### Choice of share of Sb replaced by As to reach a specified lattice parameter b for BiSbTe2Se (single layer)

Using VASP 6.6.1 with r2SCAN, a series of runs is made to locate the share of Sb replaced by As at which the lattice parameter b of BiSbTe2Se (single layer) matches 22.18 Å to within 0.02 Å. Only the settings 0, 33.3, 66.7 and 100 % are available for these runs.

A first calculation at 33.3 % returns 22.04 Å. This is below the target, and a single run does not show which way to move, so a second run is made at 100 %. It gives 21.71 Å. A straight line through the last two runs reaches the target at about 5 %. The nearest available setting is 0 %, which gives 22.19 Å. That lies within tolerance of the target of 22.18 Å, and the search stops after three runs.